For CdF2 (fluorite), we search for the share of Cd replaced by Mg that yields a band gap of 6.2 eV within 0.2 eV, running PBEsol calculations in VASP. Only the settings 0, 25, 50, 75 and 100 % enter the calculations, so the answer must come from among them.

A first run at 25 % returns 3.3 eV. We need a second point to find the direction, as the result is too low. At 75 %, the calculation yields 4.6 eV. The direction is right, but the step falls short. At 100 %, further along, we obtain 6.3 eV. With this result inside the tolerance, the search concludes. The runs, interpolated, give exactly 6.2 eV at about 98.5 %.